Screening crystals that contain gallium for band gap

Which of 8 crystals that contain gallium has a band gap of 1.908 eV, to within 0.060 eV? The band gap is obtained candidate by candidate from WC calculations in SIESTA 5.4.2. A relaxation with PBEsol preceded these calculations and supplied the crystal structures. The mean atomic mass of each candidate is already known and is listed below.

```
candidate   structure  mean atomic mass (u)
AlGa2As2P          C2                 57.87
AlGa2P2N         P3m1                 40.40
Al3Ga3Cu2       P-4m2                 52.15
GaIn2As3         P3m1                 87.35
Al3Ga2InP6       P31m                 43.42
GaAu4Sn            R3                162.72
ScGaB2N4         Amm2                 24.04
AlGa7P8          P3m1                 47.68
```

Earlier calculations on crystals that contain gallium indicate that mean atomic mass and band gap mostly move in opposite directions: a higher mean atomic mass usually accompanies a smaller band gap. The candidates are chosen accordingly.

1. The search begins with Al3Ga2InP6, whose band gap comes out as 1.454 eV.
2. The value lies below the target. The search therefore moves to ScGaB2N4, with a lower mean atomic mass of 24.04 u, and obtains 1.919 eV.

With its result inside the tolerance, this crystal is the one sought, and no further candidates are examined.